Locating a crystal with a given minimum direct gap among crystals that contain sulfur

Here the search runs over 10 crystals that contain sulfur, seeking a minimum direct gap of 0.76 eV within 0.08 eV. We compute one candidate at a time, with HSEsol in VASP. Note for reference: the atomic positions and cells were relaxed with PBEsol before these calculations were run. The table below gives the known mean atomic mass of each candidate.

```
candidate   structure  mean atomic mass (u)
K2HfSb2S6         P-3                    63
In2Ag2GeS6         Cc                    65
KYSO             Pmm2                    44
ZnCd3SeS3         R3m                    72
MgSnPb3S5        I4mm                    92
Cd6TeSeS4        P3m1                    84
HfSnS3           Pnma                    79
RuS2             Pa-3                    55
Ge3TeSeS           Cm                    76
Zn2SeS            R3m                    60
```

We choose with a rule drawn from earlier results for crystals that contain sulfur: a higher mean atomic mass mostly means a smaller minimum direct gap.

We start with HfSnS3, whose minimum direct gap comes out as 1.43 eV. That is too high, so next we take a crystal with a higher mean atomic mass: MgSnPb3S5, whose mean atomic mass is 92 u. It gives 0.71 eV. Since the result lies within the tolerance, this is the crystal sought and no further candidates need checking.